We seek the biaxial strain in the (0001) plane at which Al2CS (R3m) has a band gap of 1.123 eV, to within 0.010 eV, and determine it with r2SCAN+D3(BJ) calculations in GPAW. All crystal structures were first relaxed with a different method, namely PBE, and then used in these calculations. Only a discrete set of settings can be examined here, namely -3, -2, -1 and 0 %.

The first run, at 0 %, gives 1.262 eV.

A value that is too high at the very edge of the range leaves only one side to search. Of the settings on that side, −2 % comes next. It gives 1.127 eV.

With this result inside the tolerance, the search is complete. It took two runs.